Calculations with PET-OMat-S in UPET 0.3.1 are used to determine the share of Mo replaced by W at which TaMo3CN3 (P3m1) has a density of 13.970 g/cm³, within 0.300 g/cm³. Runs can be carried out at 0, 33.3, 66.7 and 100 %, and at no other settings.

The first run, at 33.3 %, gives 12.114 g/cm³. A second run at 0 % serves to find the direction, as the first value is too low. This run yields 10.429 g/cm³. A straight line through the last two runs reaches the target at about 70 %. The nearest available setting is 66.7 %, which gives 13.785 g/cm³. Since the target of 13.970 g/cm³ is met within the tolerance, the search stops here.

A complete record of the runs, in the order they were made, is given below.

<table>
<tr><th>share replaced (%)</th><th>density (g/cm³)</th></tr>
<tr><td>33.3</td><td>12.114</td></tr>
<tr><td>0</td><td>10.429</td></tr>
<tr><td>66.7</td><td>13.785</td></tr>
</table>